One at a time, 8 crystals that contain scandium are calculated with HISS in the unnamed plane-wave code until one reaches an effective electron mass of 1.04 mₑ, within 0.04 mₑ.

For each candidate, the band gap from earlier calculations is as follows:

| candidate | band gap (eV) |
|---|---|
| ScSbO3 (R3m) | 5.30 |
| ScGaO3 (R-3c) | 6.65 |
| Y2Sc2InN5 (C2/m) | 2.31 |
| Sc2Al2InN5 (C2/m) | 3.67 |
| Sc2TaN3O (Immm) | 1.52 |
| GdYSc2O6 (Pmn2_1) | 7.20 |
| Sc2Ga2InN5 (C2/m) | 3.79 |
| ScCuTe2 (I-42d) | 2.18 |

The choice draws on earlier results for crystals that contain scandium: there, a larger band gap usually comes with a larger effective electron mass.

The first run, on Y2Sc2InN5, yields 0.37 mₑ. This is too low, so the next candidate has a larger band gap: ScSbO3, at 5.30 eV. It gives 0.57 mₑ. Since the result lies below the target, GdYSc2O6 comes next, with a larger band gap of 7.20 eV. Its value is 1.78 mₑ. Drawing a straight line through the two latest points gives a band gap near 6.04 eV, so ScGaO3 (6.65 eV) is next. It gives 1.37 mₑ. The search closes here. From the results and the rule used to pick candidates, the wanted band gap lies between 5.30 eV and 6.65 eV, and none of the untried crystals has a value in that range. Closest so far: ScGaO3, with 1.37 mₑ.